At which biaxial strain in the (100) plane does the mean nearest-neighbour distance of LiNiP2O7 (C2) come to 1.5994 Å, within 0.0006 Å? This is determined here by calculations with r2SCAN, carried out in the unnamed code. Runs can be performed at -1.6, -0.8, 0, +0.8 and +1.6 %, and at no settings in between.

At -0.8 %, the first calculation gives a value of 1.5961 Å. At this point the result is too low. It is known that stretching a crystal usually moves its atoms apart. This points the search toward +0.8 %, where the value is 1.6019 Å. From the last two runs, a linear estimate puts the target at about +0.11 %. The closest setting available is 0 %, and there the result is 1.5992 Å. The value is close enough to the target, and the search ends after three runs.